## Picking out one of the zinc vacancies by its defect formation energy

The question is which of 10 zinc vacancies has a defect formation energy of 4.0 eV, within 0.1 eV. The defect formation energy is calculated for one candidate at a time with PBEsol in VASP.

For each candidate, the outward shift of the neighbours is known from previous calculations and is shown below.

```
candidate	crystal structure	defect	mean outward shift of neighbours (Å)
MgZnSiO4	Imma	Zn vacancy, cell of 27 atoms	0.1
Zn3CdS4	P3m1	Zn vacancy (site 2 of 3), cell of 31 atoms	-0.1
Zn3Cd2Se2S3	R3m	Zn vacancy (site 3 of 3), cell of 29 atoms	-0.1
BaZn2P2	I4/mmm	Zn vacancy, cell of 24 atoms	0.1
MgZn4CdO6	P3m1	Zn vacancy (site 3 of 4), cell of 35 atoms	0.3
MgZn2O3	P3m1	Zn vacancy (site 4 of 4), cell of 35 atoms	0.3
Zn4CdSe4S	R3m	Zn vacancy (site 2 of 4), cell of 29 atoms	-0.1
MgZn4O5	Cm	Zn vacancy (site 3 of 4), cell of 29 atoms	0.2
ZnS	P6_3mc	Zn vacancy (site 3 of 3), cell of 35 atoms	-0.1
ZnCd3S4	P-43m	Zn vacancy, cell of 31 atoms	-0.1
```

Since earlier results for zinc vacancies show that a larger outward shift of the neighbours mostly comes with a higher defect formation energy, that relation is used to decide which candidate to try.

The first candidate is the Zn vacancy in MgZn2O3, and its defect formation energy comes out at 5.5 eV.

Being too high, this calls for a candidate with an outward shift of the neighbours that is smaller. The Zn vacancy in MgZnSiO4, at 0.1 Å, gives 5.0 eV.

That is too high, so the next candidate should have an outward shift of the neighbours that is smaller: the Zn vacancy in Zn3CdS4, with -0.1 Å. It gives 4.0 eV.

This is the crystal we were looking for, so the search stops here.